The question addressed was at which strain along [001] under uniaxial stress the minimum direct gap of SiO2 (rutile) attains 8.249 eV, within 0.020 eV. It was answered by PBE0@PBE calculations performed with GPAW 26.7.0. The calculations were based on structures relaxed in advance with PBEsol. The accessible settings are restricted to -3, -2, -1 and 0 %, and no runs are possible at any other value.

A first calculation was made at -1 %, yielding 8.402 eV. The first value lies above the target. To establish which way to proceed, a second run was carried out at -3 %. The result was 8.670 eV.

According to a straight line through the last two runs, the target lies at about +0.1 %. The closest setting available, 0 %, gave 8.261 eV. The target of 8.249 eV is thus met within the tolerance, and the search is ended after three runs.